Biaxial strain in the (001) plane required for a target volume per atom in Si3GeO8 (C2)

The target is a volume per atom of 13.979 Å³ for Si3GeO8 (C2), within 0.030 Å³, and the setting to be found is the biaxial strain in the (001) plane. All runs use SevenNet-0+D3(BJ) in SevenNet. The available settings are limited to -2.25, -1.5, -0.75 and 0 %, and no runs are possible between or beyond them.

We start at -2.25 %, which gives 13.400 Å³. So far the result is too low. It is known that stretching a crystal usually gives it more volume, and this points to -1.5 % as the next setting. That run gives 13.592 Å³. Drawing a straight line through the last two results gives about +0.01 % for the target. The closest setting that can be run is 0 %. It gives 13.994 Å³. That is within the accepted range of the target, so the search finishes here.